Here we search 13 crystals of space group Imm2 for a minimum direct gap of 1.94 eV, allowing 0.10 eV. The calculations use PBE in CP2K and treat one candidate at a time. All structures had first been relaxed with PBEsol, and the calculations were then done on those structures.

Below, the candidates are listed with their mean atomic mass, which we know beforehand.

```
candidate    mean atomic mass (u)
Ga2InAsP2                   65.19
MgZn2Te2Se                  81.54
Ge2SnC3                     50.00
SiGe5                       65.21
BaCaZr2O6                   45.59
Al2Ga3Sb4As                 82.51
Ga5As2P3                    59.14
Si9Ge                       32.54
Al5As2P3                    37.77
LaLuAl2O6                   46.38
Ga2In3AsP4                  68.27
BaSrPdO3                    63.23
In5As2P3                    81.69
```

The choice is guided by what earlier results show for crystals of space group Imm2. Within this group, a higher mean atomic mass mostly comes with a smaller minimum direct gap.

The calculation for LaLuAl2O6 comes first and gives 4.48 eV.

Since the value is too high, the next candidate should have a higher mean atomic mass. We take Al2Ga3Sb4As, with 82.51 u, which gives 0.35 eV.

The last two results give a linear estimate. The target should lie at a mean atomic mass of about 68.60 u. Among those left, Ga2In3AsP4 is closest at 68.27 u. It yields 0.56 eV.

This is too low, so we turn to a crystal with a lower mean atomic mass: Ge2SnC3, whose mean atomic mass is 50.00 u. It gives 1.63 eV.

So the search ends without a match. Taking the results so far together with the rule that guided the search, the crystal we want should have a mean atomic mass between 46.38 u and 50.00 u, yet none of the candidates we have not tried falls in that range. The closest we came was Ge2SnC3, at 1.63 eV.